The uniaxial stress of Cr3Fe3Sn2 (P-6m2) is to be brought to -2.19 GPa, within 0.40 GPa, by adjusting the strain along [0001] under uniaxial stress. Each run is a PET-OMat-S calculation in UPET. Results can be obtained at -2, -1, +1 and +2 % and at no other setting.

The initial run is made at +2 % and gives 3.90 GPa.
The last value was too high, and more stretching needs more tensile stress. Accordingly, +1 % is tried next and yields 2.04 GPa.
A straight line through the last two runs reaches the target at about -1.3 %. The nearest available setting, -1 %, gives -2.40 GPa.
That result lies within the tolerance, and the search is complete.

The following table gives every run, in the sequence in which it was performed.

```json
[
  {"strain (%)": 2, "uniaxial stress (GPa)": 3.90},
  {"strain (%)": 1, "uniaxial stress (GPa)": 2.04},
  {"strain (%)": -1, "uniaxial stress (GPa)": -2.40}
]
```